**Screening crystals of space group Cm for a desired estimated Vickers hardness**

This section searches 11 crystals of space group Cm for one whose estimated Vickers hardness equals 4.84 GPa, allowing a deviation of 0.10 GPa. Each candidate is calculated separately in VASP 6.6.1 with PBEsol.

Earlier calculations provide the formation energy for every candidate. These values are collected below.

| candidate | formation energy (eV/atom) |
|---|---|
| AlIn2SbAs2 | −0.19 |
| Al2In3SbP4 | −0.26 |
| GaIn2As2P | −0.23 |
| AlGaIn2As4 | −0.27 |
| Al5Sb3AsP | −0.23 |
| Al2Ga3AsP4 | −0.45 |
| AlGa2P2N | −0.46 |
| Ga5InSb3As3 | −0.16 |
| AlIn2AsP2 | −0.29 |
| AlGaSbAs | −0.21 |
| Si2Ge3Sn | 0.07 |

The choice of candidates draws on earlier results for crystals of space group Cm, which indicate that a higher formation energy mostly goes together with a lower estimated Vickers hardness.

The first candidate is AlGa2P2N, with an estimated Vickers hardness of 9.04 GPa.

To lower the result, a candidate with a higher formation energy is selected, namely Ga5InSb3As3 (−0.16 eV/atom). It yields 4.83 GPa.

Ga5InSb3As3 meets the target with 4.83 GPa, after two runs.